### Which biaxial strain in the (001) plane gives Al5AgSe8 (F-43m) the wanted band gap

At which biaxial strain in the (001) plane does the band gap of Al5AgSe8 (F-43m) reach 0.957 eV, within 0.040 eV? We answer this with PBE calculations in VASP. The available runs cover -4.5, -3, -1.5 and 0 % and no other settings.

The search begins at 0 %, which gives 0.353 eV. Run one was made at the edge of the available settings. Its value was too low, which leaves settings on one side only. Setting -3 % comes next and gives 0.845 eV. The last step went the right way but not far enough, so we continue to -4.5 %. It gives 1.057 eV. Neither -4.5 % nor -3 % meets the tolerance, although the target of 0.957 eV lies between their results and the two settings are neighbours. The closest result is 1.057 eV, from -4.5 %. Drawing a straight line between both results gives about -3.8 % for the target.